Calculations with MACE 0.3.16 at the MACE-MPA-0 level were used to find the share of P replaced by As for which the mean nearest-neighbour distance of SiP2O7 (P2_1/c) lies within 0.007 Å of 1.573 Å. I could run the calculations only at the following settings: 0, 25, 50, 75 and 100 %.

My first calculation was made at 75 % and gave 1.671 Å. The value was too high. Since one run alone does not indicate the direction, a second run followed at 50 %, giving 1.625 Å.

A straight line through the last two runs reaches the target at about 22 %. The nearest available setting is 25 %, and it gave 1.588 Å. Since the value moved toward the target but fell short, I went further, to 0 %, and obtained 1.554 Å. The search ended without a match. The target of 1.573 Å falls between the results for the neighbouring settings 0 % and 25 %, but both lie outside the tolerance. I report 25 % as the closest, at 1.588 Å, and linear interpolation places the target near 14 %.

The complete sequence of runs is given below.

<table>
<tr><th>share replaced (%)</th><th>mean nearest-neighbour distance (Å)</th></tr>
<tr><td>75</td><td>1.671</td></tr>
<tr><td>50</td><td>1.625</td></tr>
<tr><td>25</td><td>1.588</td></tr>
<tr><td>0</td><td>1.554</td></tr>
</table>